### A worked example: share of Se replaced by Te and the volume per atom of ZnSe (zinc blende)

For ZnSe (zinc blende), we look for the share of Se replaced by Te that gives a volume per atom of 27.966 Å³ (within 0.300 Å³). Calculations with PBE in Quantum ESPRESSO will tell us. Keep in mind that we cannot pick any setting we like. Runs exist for 0, 25, 50, 75 and 100 % and nothing else.

Our starting point is 50 %. There the value is 26.489 Å³.

The value is below the target. With a single point we cannot yet see the direction. We try 75 %. The result is 27.924 Å³.

This is close enough to the target of 27.966 Å³. We stop here.